**Tuning the transverse strain of Si4Ge5Sn (I-4) through the strain along [001] under uniaxial stress**

The question was at which strain along [001] under uniaxial stress the transverse strain of Si4Ge5Sn (I-4) reached 0.13 %, within 0.03 %. We answered it with PET-MAD-S 1.6 calculations in UPET 0.3.1. The answer had to come from runs at -1, -0.5, +0.5 and +1 %. Those were the only settings allowed.

The search began at +0.5 %, which gave −0.16 %. We had a value that was too low. The physics was clear: a crystal that is stretched in one direction usually shrinks across it. So −1 % came next. Its result was 0.31 %. Fitting a straight line to the last two points gave about −0.43 %. At −0.5 %, the nearest available setting, the value was 0.15 %. The run at −0.5 % gave 0.15 % and met the target. We stopped after three runs.